At which biaxial strain in the (001) plane does the minimum direct gap of KLaZr2O6 (I-42m) come to 3.840 eV, to within 0.010 eV? Calculations with revTPSS in VASP 6.6.1 are used to answer this. All structures used here were previously relaxed with PBE. Calculations are available only at the following settings: -0.8, 0, +0.8 and +1.6 %.

Starting at +0.8 %, the value obtained is 3.665 eV. The value is too low, and one run alone does not indicate how the setting should change. A second calculation at +1.6 % yields 3.582 eV.

The straight line defined by the last two runs meets the target at approximately -0.89 %. The next run is therefore made at -0.8 %, the nearest available setting, giving 3.843 eV. This meets the target: at -0.8 % the value is 3.843 eV, after three runs in total.